Target: a formation energy of -3.3059 eV/atom, within 0.1000 eV/atom. Candidates: 12 crystals of four elements. Method: r2SCAN+rVV10 in the unnamed plane-wave code, one candidate at a time.

The following table gives the known mean nearest-neighbour distance of the candidates. All values are from earlier calculations.

```
candidate,structure,mean nearest-neighbour distance (Å)
ZnSn4PbN2,P-6m2,2.5971
TiMoSe2S2,P3m1,2.4591
BaPbNCl,Pmm2,2.6013
CaZrAl2O6,R32,1.9284
BaPbPCl,Pmm2,2.9385
ThPbI2Br4,Cc,2.9201
BaZrAl2O6,R32,1.9909
ZrAl2PbO6,R32,1.9679
ZnSi4PbN2,P-6m2,2.2507
La2ZrPbO6,R32,2.1789
SrZrAl2O6,R32,1.9529
BaPbAsCl,Pmm2,2.9966
```

For crystals of four elements, earlier results link the two properties. Those with a larger mean nearest-neighbour distance mostly have a higher formation energy. The next candidate is chosen on this basis. The first candidate is La2ZrPbO6. Its formation energy comes out as -2.9024 eV/atom. The result is above the target. Next is BaZrAl2O6, whose mean nearest-neighbour distance is smaller, at 1.9909 Å. It gives -3.2307 eV/atom. This crystal is the match. The search took two runs.